Aim: a crystal among 13 crystals of space group P31m that contain sulfur with an effective hole mass of 0.367 mₑ, within 0.010 mₑ. Method: PBE+D3(BJ) in VASP, one candidate at a time. Known values of the band gap, from earlier calculations, for each candidate:

| candidate | band gap (eV) |
|---|---|
| AlGa9In2Se3S9 | 1.3 |
| Ga3In9TeSe6S5 | 0.6 |
| Al4TeSe2S | 1.1 |
| Mg3Zn2CdSe3S3 | 1.8 |
| Ga12TeSe6S5 | 1.0 |
| Ga6In6TeSe9S2 | 0.5 |
| Al5GaTl6Se9S3 | 0.5 |
| Al4Te2SeS | 0.9 |
| Al2Ga9InSe3S9 | 1.4 |
| Ga6In6Te2Se9S | 0.4 |
| Ga6In6TeSe5S6 | 0.5 |
| GaIn3TeSe2S | 0.4 |
| Ga3In9TeSe9S2 | 0.4 |

I guide the choice by a trend seen in earlier results for crystals of space group P31m that contain sulfur: those with a larger band gap mostly have a larger effective hole mass.

My first calculation is for Ga6In6TeSe5S6. It gives 0.305 mₑ. Since the result falls short of the target, I choose Ga3In9TeSe6S5, with a larger band gap of 0.6 eV. It yields 0.207 mₑ. With Ga3In9TeSe6S5, the value moved away from the target. This shows that the band gap is not the only thing that counts. I continue. Since the result falls short of the target, I choose Ga12TeSe6S5, with a larger band gap of 1.0 eV. It yields 0.278 mₑ. The linear estimate points to a band gap of about 1.5 eV. I take Al2Ga9InSe3S9, whose band gap of 1.4 eV is nearest among the remaining ones, and get 0.403 mₑ. From a straight line through the previous two points, I expect the target at a band gap of roughly 1.3 eV. I calculate AlGa9In2Se3S9 (1.3 eV), the nearest one left, and obtain 0.376 mₑ. With this crystal the target is met, and I end the search after five runs.